The aim here is to find the pressure that gives Sn (I4_1/amd) a c-axis Drude plasma energy of 8.86 eV within 0.02 eV. All calculations were done with LDA in SIESTA 5.4.2. Only 0, 1, 2 and 3 GPa can be used as settings.

Starting at 1 GPa, I obtain 8.74 eV. Because the result is too low and a single point gives no direction, the next run was at 0 GPa. It yields 8.61 eV. A straight line through the last two runs reaches the target at about 1.9 GPa. The nearest available setting is 2 GPa, which gives 8.86 eV. That is close enough to the target of 8.86 eV, and no further runs were needed.